Biaxial strain in the (001) plane as a control on the strain normal to the plane of GaInSb2 (P-4m2)

At which biaxial strain in the (001) plane does the strain normal to the plane of GaInSb2 (P-4m2) come to 2.0 %, within 0.2 %? We answer this with LDA calculations in CP2K. Runs are available at -2, -1, +1 and +2 % and at no other setting.

The search begins at +2 %, which gives −2.1 %. It is known that a crystal that is stretched in a plane usually gets thinner across it. As the present result is too low, the search continues with +1 % and finds −1.0 %. A straight line through the two latest points meets the target near −1.7 %. At −2 %, the closest available setting, we obtain 1.9 %. The value is close enough to the target, so the search concludes after three runs.